At which share of Pt replaced by Pd does the Young's modulus of PtS (P4_2/mmc) come to 75.7 GPa, within 0.5 GPa? We find out with MACE-MPA-0 in MACE. Only a fixed set of settings is available: 0, 25, 50, 75 and 100 %.

Run one uses 100 % and yields 62.3 GPa. With the first run placed at the extreme end of the range and its result too low, the search could only move in one direction. 75 % was therefore tried next, giving 67.7 GPa. One step more in the same direction: 50 %. The result is 71.0 GPa. The linear estimate from the last two runs is about 14 %. The nearest setting we can use is 25 %. The result is 74.4 GPa. The last step goes the right way but not far enough. We move on to 0 %. It gives 75.6 GPa. We are within the tolerance now, and the search stops after five runs.